Finding the biaxial strain in the (001) plane that gives TiSi (rock salt) the density we want

Which biaxial strain in the (001) plane gives TiSi (rock salt) a density of 3.990 g/cm³, to within 0.007 g/cm³? We find out by calculating with PET-MAD-S 1.6 in UPET. Here the calculations cover -1.5, -1, -0.5 and 0 % and no other settings.

We begin with -1.5 %, which gives 4.007 g/cm³. Right now we are too high. Here the physics helps: stretching a crystal usually lowers its density. That points us to -1 %, which gives 3.971 g/cm³. No setting does the job. The neighbours -1.5 % and -1 % bracket 3.990 g/cm³, but both miss the tolerance. Of the two, -1.5 % gets nearest, with 4.007 g/cm³. Interpolating linearly between them, we would hit 3.990 g/cm³ at about -1.26 %.